Search for a target formation energy among crystals of four elements

The aim is to find, among 10 crystals of four elements, one with a formation energy of -1.61 eV/atom to within 0.10 eV/atom. Candidates are calculated one after another using PBEsol in Quantum ESPRESSO. Values of the mean nearest-neighbour distance, taken from earlier calculations, are shown for every candidate in the table.

```
candidate    structure  mean nearest-neighbour distance (Å)
Ba2MgI2Cl4      I4/mmm                                 2.67
HfTi2NbO8           Cm                                 1.90
LaAlGa2O6           R3                                 1.98
SiGe2SnO8           C2                                 1.72
ZnPtTeSe        P4/mmm                                 2.70
GaInCu2O4         C2/m                                 1.89
Mn2NiPd3Ge3       Amm2                                 2.51
Sc4AlGa3O12         R3                                 1.97
TaNbCrN3          Imm2                                 2.10
Mg2ScNbO6         Pmm2                                 1.91
```

For crystals of four elements, earlier results indicate that the formation energy is mostly higher where the mean nearest-neighbour distance is larger. This trend guides the choice.

For the first candidate, HfTi2NbO8, the formation energy comes out as -3.08 eV/atom. A larger mean nearest-neighbour distance is needed after this low result, and Mn2NiPd3Ge3, at 2.51 Å, is calculated next, giving -0.30 eV/atom. Too high a result leads to TaNbCrN3, a candidate with a smaller mean nearest-neighbour distance (2.10 Å). The calculation gives -0.97 eV/atom. Since the result exceeds the target, the next candidate is Mg2ScNbO6, with a smaller mean nearest-neighbour distance of 1.91 Å. Its result is -2.70 eV/atom. Joining the last two results by a straight line gives a mean nearest-neighbour distance of roughly 2.03 Å for the target. With a mean nearest-neighbour distance of 1.98 Å, LaAlGa2O6 is the closest of those left, and its result is -2.54 eV/atom. The search ended without a match. Based on the results gathered and the rule that guided the search, the wanted crystal was expected to have a mean nearest-neighbour distance between 1.98 Å and 2.10 Å, yet none of the untried candidates fell within that range. The closest result was that of TaNbCrN3, at -0.97 eV/atom.